Problem: find the biaxial strain in the (001) plane for which the volume per atom of NbWMo2 (P2/m) is 16.73 Å³, within 0.03 Å³. Method: calculations with PBE, carried out in VASP. The available settings are -2, -1, 0, +1 and +2 %, and no other values can be run.

We start at −1 %. The result is 16.21 Å³. It is known that stretching a crystal usually gives it more volume. Since the value so far is too low, this points the search toward +1 %, and that setting gives 16.54 Å³. A linear estimate based on the last two runs gives about +2.2 %. Running at the nearest setting, +2 %, yields 16.73 Å³. This meets the target of 16.73 Å³ within the tolerance, and the search ends.